**Finding a crystal with a set effective hole mass among crystals of three elements**

Among 12 crystals of three elements, the aim was an effective hole mass of 3.107 mₑ to within 0.050 mₑ. Each candidate was calculated in turn with PBE+rVV10L in VASP 6.6.1. Before these calculations, the crystal structures were relaxed with PBE+D3(BJ). The table below lists the band gap of each candidate from earlier calculations.

```
candidate        band gap (eV)
ZrPtS4 (P2/m)             0.55
WSeS (R3m)                0.82
Ga3InSe4 (P3m1)           0.50
ZnSnO2 (P2_1/m)           0.89
Al4Se3S (P3m1)            1.10
HfPtS4 (P2/m)             0.66
LiAsO2 (P3m1)             1.76
Hf2Se3S (Cm)              0.35
GaInS2 (P-6m2)            1.00
Ga4TeSe3 (P3m1)           0.45
SnSeS (Cm)                0.70
AsPO4 (Pnma)              4.63
```

The choice was guided by earlier results for crystals of three elements: a larger band gap mostly went with a larger effective hole mass.

We started with Ga3InSe4, which gave 0.158 mₑ.

The result was below the target, so LiAsO2 came next, at a larger band gap of 1.76 eV. It gave 0.447 mₑ.

This was too low, so the next candidate had a larger band gap: AsPO4, at 4.63 eV. It gave 3.099 mₑ.

This was the crystal being looked for, and the search ended there.